A Young's modulus of 191.9 GPa, with a tolerance of 10.0 GPa, is to be found among 11 crystals of four elements. Each candidate is calculated separately with LDA in VASP 6.6.1. Values of formation energy known from earlier calculations are listed below for each candidate:

| candidate | formation energy (eV/atom) |
|---|---|
| MgZnSi2O6 (R3) | -2.885 |
| AlGaIn2O6 (R3) | -2.337 |
| SrNbTeO2 (P4/mmm) | -1.967 |
| MgCdPI (P3m1) | -0.517 |
| ScAl4GaN6 (P3m1) | -1.575 |
| AlGa3SbP3 (Pmm2) | -0.311 |
| ZnCd2Hg3Te6 (Cm) | -0.244 |
| GaIn3SbP3 (R3m) | -0.164 |
| La2YAlO6 (R-3) | -3.757 |
| LuTaSi2O8 (I-4m2) | -3.380 |
| Ba2TaFeO6 (P4/mmm) | -2.929 |

For crystals of four elements, earlier results show that a higher formation energy mostly goes with a lower Young's modulus. This was used to guide the choice.

MgZnSi2O6 was calculated first and gives 282.3 GPa.

Too high a value is obtained, so the search moves to a higher formation energy. ScAl4GaN6, at -1.575 eV/atom, gives 233.8 GPa.

A straight line through the last two results puts the target at a formation energy of about -0.443 eV/atom. Of the remaining candidates, MgCdPI comes nearest (-0.517 eV/atom), and it gives 22.9 GPa.

The search is concluded without a match. Based on the results so far and the selection rule used, the sought crystal should have a formation energy between -1.575 eV/atom and -0.517 eV/atom, but none of the untried candidates falls in that range. The closest result, 233.8 GPa, was obtained for ScAl4GaN6.